I want to find, among 10 crystals of two elements, one with a density of 3.31 g/cm³, within 0.50 g/cm³. I compute the candidates one after another with PBEsol+D3(BJ) in GPAW 26.7.0. The candidates and their known mean atomic masses:

<table>
<tr><th>candidate</th><th>structure</th><th>mean atomic mass (u)</th></tr>
<tr><td>CuCl2</td><td>P4/mmm</td><td>44.82</td></tr>
<tr><td>HfN</td><td>zinc blende</td><td>96.25</td></tr>
<tr><td>Cu3Pt</td><td>Cu3Au type</td><td>96.43</td></tr>
<tr><td>Ti3Sn</td><td>Cu3Au type</td><td>65.58</td></tr>
<tr><td>ScAl3</td><td>Cu3Au type</td><td>31.48</td></tr>
<tr><td>Sc2C</td><td>antifluorite</td><td>33.97</td></tr>
<tr><td>MoP</td><td>WC type</td><td>63.46</td></tr>
<tr><td>TaN</td><td>WC type</td><td>97.48</td></tr>
<tr><td>HfC</td><td>rock salt</td><td>95.25</td></tr>
<tr><td>Ta3Ru</td><td>Fm-3m</td><td>160.98</td></tr>
</table>

For crystals of two elements, earlier results show the mean atomic mass and the density mostly rising together: a higher mean atomic mass, a higher density. I choose the candidates with this in mind.

Run 1: HfN, with a density of 11.23 g/cm³. The last value is too high. I continue with Sc2C, whose mean atomic mass of 33.97 u is lower, and get 4.03 g/cm³. Too high. The next candidate has a lower mean atomic mass: ScAl3 (31.48 u). The result is 3.21 g/cm³. The target of 3.31 g/cm³ is met by ScAl3, with 3.21 g/cm³. This concludes the search after three runs.